**Control of volume per atom in CdGeAs2 (I-42d) by strain along [110] under uniaxial stress**

This section searches for the strain along [110] under uniaxial stress that gives CdGeAs2 (I-42d) a volume per atom of 24.9 Å³, with a tolerance of 0.1 Å³. All runs use r2SCAN, as implemented in the unnamed code. Calculations are available only at -3, -1.5, 0, +1.5 and +3 %.

The search begins at 0 %, with a result of 25.3 Å³.

It is known that stretching a crystal usually gives it more volume. With the value so far too high, the search moves to -1.5 %, which yields 25.1 Å³.

A straight line through the last two runs reaches the target at about -3.0 %. The nearest available setting is -3 %, which gives 24.9 Å³.

With this result inside the tolerance, the search is complete after three runs.